### Gallium-doped crystals with a chosen substitution energy

The aim is to find, among 11 gallium-doped crystals, a crystal whose substitution energy is 2.9 eV, to within 0.2 eV. Candidates are calculated one after the other using MACE-MPA-0 in MACE.

The table below lists the distance to the site's neighbours of each candidate, taken from earlier calculations.

```
candidate   crystal structure                             defect  mean distance to neighbours (Å)
Al2Ni                  I4/mmm         Ga-doped, cell of 27 atoms                            2.639
CdSnO3                    R32         Ga-doped, cell of 30 atoms                            2.113
ZrTiP2Cl2                   –  Ga-doped, sheet, cell of 36 atoms                            3.038
SiGe5                    C2/m         Ga-doped, cell of 24 atoms                            2.446
Y2Si2O7                  C2/m         Ga-doped, cell of 33 atoms                            1.836
Mg2SnSe3                 Immm         Ga-doped, cell of 30 atoms                            2.896
Li2Al3AgO6               C2/m         Ga-doped, cell of 36 atoms                            2.018
KAlSiO4                  P31c         Ga-doped, cell of 42 atoms                            1.838
AlPd                CsCl type         Ga-doped, cell of 32 atoms                            2.673
Si4Ge3Sn                   Cm         Ga-doped, cell of 32 atoms                            2.434
Al2SiO5                  Pnnm         Ga-doped, cell of 32 atoms                            2.025
```

For gallium-doped crystals, earlier results point to a simple pattern: the distance to the site's neighbours and the substitution energy tend to move in opposite directions. A larger distance to the site's neighbours mostly means a lower substitution energy, and the choice follows from that.

The first crystal calculated is Ga-doped KAlSiO4. Its substitution energy is 4.8 eV. Since the result is above the target, a crystal with a larger distance to the site's neighbours comes next. Ga-doped CdSnO3, at 2.113 Å, gives −1.0 eV. A linear estimate based on the last two results gives a distance to the site's neighbours of about 1.928 Å. Since Ga-doped Li2Al3AgO6 is nearest among those left, at 2.018 Å, it is calculated next and gives 2.9 eV. That is close enough to 2.9 eV, which makes this the crystal the search was after.